This search aims to identify, among 11 crystals that contain arsenic, one whose shear modulus equals 31.79 GPa within 0.70 GPa. The shear modulus of each candidate is computed individually with LDA in CP2K.

Values of the formation energy from earlier calculations are available for all candidates and are collected below.

```
candidate  structure  formation energy (eV/atom)
Al2InAsP2       P3m1                     -0.4282
As2Te2S         R-3m                     -0.1182
YScAs2        P4/mmm                     -1.5357
GaIn2As2P      I-4m2                     -0.2396
GaAl3As4       P-43m                     -0.4547
In2AsP         P-4m2                     -0.2098
In3AsP2         P3m1                     -0.2102
Al2SbAs          R3m                     -0.3110
GaIn2As3        P3m1                     -0.2250
In4SbAs2P      P-42m                     -0.1609
Al3Sb2As        Imm2                     -0.2809
```

In earlier results for crystals that contain arsenic, the formation energies and shear moduli mostly move in opposite directions: a higher formation energy goes with a lower shear modulus. The search draws on this.

The first candidate is In2AsP, with a calculated shear modulus of 30.36 GPa. Because the result lies below the target, the choice falls on a crystal with a lower formation energy, namely Al3Sb2As (-0.2809 eV/atom). The calculated value is 35.20 GPa. Since the value exceeds the target, the next candidate should have a higher formation energy. The calculation for In3AsP2, whose formation energy is -0.2102 eV/atom, gives 31.78 GPa. This satisfies the tolerance, so the crystal is the one sought. The search required three runs in total.